## Which strain along [0001] under uniaxial stress puts the mean nearest-neighbour distance of GaInO3 (R32) where we want it

We want the strain along [0001] under uniaxial stress at which GaInO3 (R32) has a mean nearest-neighbour distance of 2.0304 Å, give or take 0.0004 Å. The runs below use r2SCAN in VASP. Only the following settings are available for the runs: -1.5, -0.75, 0, +0.75 and +1.5 %.

The run at +0.75 % is the starting point, and it yields 2.0326 Å. At this point the result is too high. The physics helps here: stretching a crystal usually moves its atoms apart. So 0 % is the sensible next step, and it returns 2.0305 Å. That meets the target within the tolerance, and the search ends here.